### Selecting from crystals of two elements by transverse speed of sound

The target is a transverse speed of sound of 2.45 km/s, within 0.09 km/s, among 13 crystals of two elements. Each candidate is calculated separately with HSE06 in the unnamed code. The volume per atom of the candidates, taken from earlier calculations, is listed below.

| candidate | structure | volume per atom (Å³) |
|---|---|---|
| MgTe | R3m | 33.8 |
| WGe2 | I4/mmm | 14.9 |
| TaNb5 | F-43m | 18.4 |
| Mg2C | antifluorite | 13.2 |
| Ti2In | P6_3/mmc | 18.3 |
| In2Co | P4/mmm | 19.0 |
| FeSn | CsCl type | 14.5 |
| NiMo3 | Pm-3n | 14.1 |
| Ga2Ru | P4/mmm | 16.7 |
| VMo | CsCl type | 14.1 |
| NiB | Cmcm | 7.8 |
| WB | I4_1/amd | 10.3 |
| Cd2Si | antifluorite | 22.3 |

For crystals of two elements, earlier results link a larger volume per atom to lower values of transverse speed of sound in most cases, which guides the choice of candidate. For Cd2Si, the first candidate, the transverse speed of sound is 1.96 km/s. The value is too low, so In2Co is tried next for its smaller volume per atom of 19.0 Å³. It gives 2.43 km/s. That meets the target of 2.45 km/s, and the search stops after two runs.